Calculations with r2SCAN in the unnamed plane-wave code locate the biaxial strain in the plane normal to [001] that brings the energy above the undeformed crystal of ZnS (zinc blende) to 7.6 meV/atom, within 0.5 meV/atom. Values exist only at -3, -2.5, -2, -1.5, -1 and -0.5 %, with no intermediate settings.

Initially, at -2 %, the value is 4.9 meV/atom. It is known that the energy rises as the crystal is deformed further. As the value obtained so far is too low, -2.5 % is chosen next and yields 7.7 meV/atom. This is within the tolerance of the target, and the search ends.